# Pressure and the lattice parameter c of ZrTiS4 (P-4m2)

At which pressure does the lattice parameter c of ZrTiS4 (P-4m2) come to 6.05 Å, within 0.01 Å? I used LDA calculations in VASP 6.6.1 to find out. I can only run the calculation at the following settings: 0, 4, 8, 12 and 16 GPa.

A first calculation at 0 GPa gives 6.14 Å. So far the value is too high. Since pressure usually shortens the lattice parameters, I moved to 8 GPa, which gives 5.98 Å.

Drawing a straight line through the last two points puts the target at about 4.5 GPa. At 4 GPa, the closest available setting, the result is 6.05 Å. With this result the search is finished, after three runs in total.